### Locating the biaxial strain in the (001) plane that yields a desired density for TaNb2N3 (Pmn2_1)

For TaNb2N3 (Pmn2_1), we vary the biaxial strain in the (001) plane until the density matches 10.730 g/cm³ to within 0.020 g/cm³, calculated with PET-OMAD-S in UPET 0.3.1. Only the settings -1.6, -0.8, 0, +0.8 and +1.6 % are admissible for the calculations.

A first calculation at 0 % returns 10.616 g/cm³. The value obtained so far is too low. It is known that stretching a crystal usually lowers its density, so the search moves to -1.6 % and obtains 10.850 g/cm³.

Drawing a straight line through the last two results points to about -0.78 %. The run at -0.8 %, closest to this, gives 10.733 g/cm³. This value falls inside the tolerance, which concludes the search.